**The minimum direct gap of crystals of three elements: a screening study**

Among 12 crystals of three elements, a crystal with a minimum direct gap of 1.5 eV, within 0.1 eV, is sought. Each candidate is calculated in turn with r2SCAN+D3(BJ) using the unnamed plane-wave code.

The mean nearest-neighbour distance of each candidate is known from earlier calculations and is listed below.

| candidate | structure | mean nearest-neighbour distance (Å) |
|---|---|---|
| YGa4N5 | C2/m | 2.059 |
| In4Se3S3 | P2/m | 2.614 |
| ZnGeP2 | I-42d | 2.329 |
| PaBr3O | C2/m | 2.526 |
| AlAgS2 | P3m1 | 2.399 |
| SrTiO3 | P6_3/mmc | 2.078 |
| GaCuSe2 | I-42d | 2.400 |
| AlGaTe2 | P3m1 | 2.570 |
| GaIn5Se6 | Cm | 2.593 |
| NbI2O | C2 | 2.332 |
| Cu2GeCl6 | R-3 | 2.233 |
| H8C13S | P2/c | 1.184 |

The choice of candidates follows a trend seen in earlier results for crystals of three elements, where a larger mean nearest-neighbour distance mostly goes with a smaller minimum direct gap.

First, AlAgS2 is calculated. Its minimum direct gap is 2.4 eV.

This is above the target, so the next candidate has a larger mean nearest-neighbour distance: In4Se3S3, with a mean nearest-neighbour distance of 2.614 Å. It gives 0.8 eV.

Linear estimation from the last two results places the target near a mean nearest-neighbour distance of 2.520 Å. The closest remaining candidate is PaBr3O, at 2.526 Å, which gives 2.1 eV.

A straight line through the last two results puts the target at a mean nearest-neighbour distance of about 2.567 Å. Of the remaining candidates, AlGaTe2 comes nearest (2.570 Å) and gives 1.5 eV.

This crystal therefore meets the criterion, and the search stops after four runs.